## Finding the biaxial strain in the (001) plane that gives HfTi2VO8 (P-4m2) a chosen volume per atom

For HfTi2VO8 (P-4m2), we search for the biaxial strain in the (001) plane that brings the volume per atom to 12.385 Å³, accepting any result within 0.020 Å³. All runs use PET-OMat-S in UPET 0.3.1. Runs are available at 0, +1.2, +2.4 and +3.6 % and at no other settings.

We begin at 0 % and obtain 12.285 Å³.

The value obtained so far is too low. Since stretching a crystal usually gives it more volume, the next run uses +1.2 %, which gives 12.383 Å³.

This is within the tolerance, so the search is complete.